Finding the right biaxial strain in the (001) plane for a chosen strain normal to the plane in Sc3InN (Pm-3m)

The goal is a strain normal to the plane of -0.512 % for Sc3InN (Pm-3m), give or take 0.050 %. The question is what biaxial strain in the (001) plane gets there. We use PBE calculations in Quantum ESPRESSO 7.5 to find out. Runs were possible at a fixed set of settings only. These were -1, -0.5, +0.5 and +1 %.

The search begins at -0.5 %, with a result of 0.253 %. It is known that a crystal that is stretched in a plane usually gets thinner across it. With the value too high, the search turns to +0.5 %. The result there is -0.248 %. Draw a straight line through the last two points. It reaches the target near +1.03 %. At +1 %, the nearest option, the result is -0.494 %. The value is within the tolerance. No further runs are needed.